The task in this entry is to find, among 11 films that contain silicon, one whose work function is 4.260 eV within 0.030 eV. Each candidate is calculated separately with r2SCAN in VASP.

Earlier calculations give the following values of mean nearest-neighbour distance for the candidates.

| candidate | crystal structure | film | mean nearest-neighbour distance (Å) |
|---|---|---|---|
| TiPdSi2(010) | P2_1/m | 5.3 Å | 2.431 |
| HfNi2Si2(100) | I4/mmm | 7.4 Å | 2.336 |
| TiIrSi2(010) | Pmc2_1 | 4.6 Å | 2.422 |
| HfNi2Si(001) | Pmma | 12.1 Å | 2.405 |
| WMoSi3Ge(010) | Amm2 | 9.1 Å | 2.532 |
| Co2SiGe(001) | P2_1 | 13.5 Å | 2.290 |
| WSi2(110) | I4/mmm | 9.1 Å | 2.517 |
| Mg2Cu3Si(10-10) | P6_3/mmc | 8.6 Å | 2.520 |
| TaWMoSi6(100) | Fmm2 | 9.1 Å | 2.556 |
| Ru2SiGe(100) | P2_1 | 9.5 Å | 2.434 |
| CoPtSiGe(100) | Pmn2_1 | 8.7 Å | 2.313 |

I choose candidates with the help of earlier results for films that contain silicon: in these, the mean nearest-neighbour distance and the work function mostly move in opposite directions, so a larger mean nearest-neighbour distance points to a smaller work function.

1. Ru2SiGe(100) comes first and gives 4.619 eV.
2. That is too high, so I turn to a crystal with a larger mean nearest-neighbour distance: TaWMoSi6(100), whose mean nearest-neighbour distance is 2.556 Å. It gives 4.174 eV.
3. Drawing a straight line through the two latest results, I expect the target at a mean nearest-neighbour distance of roughly 2.532 Å. Among those left, WMoSi3Ge(010), at 2.532 Å, is nearest, and I obtain 4.268 eV.

The search is complete after three runs, since this is the crystal sought.